To find a crystal among 10 crystals that contain hydrogen with a band gap of 3.701 eV (within 0.200 eV), candidates were calculated one after another at the AM05 level using VASP 6.6.1. Structural relaxation preceded these calculations and was done with PBEsol. The following table lists the mean atomic mass, already known, for each of the candidates.

```
candidate   structure  mean atomic mass (u)
CaH12I2O6        P321                  19.1
TeH2O3             P1                  29.6
CsKMnH6         F-43m                  25.9
Ba8As4H2O      I4/mmm                  94.4
CaH12Br2O6       P321                  14.7
BaTiCuH6        F-43m                  28.3
K3ZnH5         I4/mcm                  20.9
SrLiTiH6        F-43m                  16.5
NaH         rock salt                  12.0
CaH12Cl2O6       P321                  10.4
```

For crystals that contain hydrogen, earlier results indicate that the band gap is mostly smaller where the mean atomic mass is higher. We use this to guide the choice.

1. We began with CaH12Br2O6, whose band gap comes out as 4.332 eV.
2. The value lies above the target, and the next candidate, K3ZnH5, has a higher mean atomic mass of 20.9 u. It yields 3.599 eV.

This matches the target of 3.701 eV within the tolerance, so this crystal is the one in question.